At which strain along [010] under uniaxial stress does the volume per atom of SiSn (Cm) come to 26.75 Å³, within 0.02 Å³? The following runs with r2SCAN in VASP 6.6.1 settle this. Runs are limited to -0.75, 0, +0.75 and +1.5 %, and no other setting can be chosen.

Our first setting is 0 %. The result is 26.86 Å³. The current value is too high. Since stretching a crystal usually gives it more volume, the next setting has to lie on the side that corrects this, which is -0.75 %. It gives 26.74 Å³. This meets the target within the tolerance, and the search is complete after two runs.